Using MACE-MPA-0 in MACE, we look for the share of Ga replaced by Al that brings the longitudinal speed of sound of Ga3In3As4P2 (C222) to 4.62 km/s, within 0.03 km/s. Now, runs can be done at 0, 33.3, 66.7 and 100 %, but not at any other setting.

The first run is at 100 %, and it comes out at 5.00 km/s. The first run lay at the limit of the available settings, and its value is too high. Of the settings left, 66.7 % is taken next. The result is 4.79 km/s. The linear estimate from the last two runs is about 40 %. We take 33.3 %, as close as we can get, which gives 4.60 km/s. That is within the tolerance of the target, so the search stops here.